For CsRbPtCl6 (F-43m), the pressure is sought at which the mean nearest-neighbour distance equals 2.65 Å within a tolerance of 0.01 Å. The calculations are done with PET-OMat-S in UPET. The settings for which runs can be made are limited to 0, 1.5, 3, 4.5 and 6 GPa. Values between or beyond these cannot be calculated.

A first run is made at 1.5 GPa. It gives 2.61 Å. With the value too low, the choice of the next setting follows from physics: pressure usually brings the atoms closer together. The run at 0 GPa gives 2.65 Å. This is within the tolerance, and the search ends here.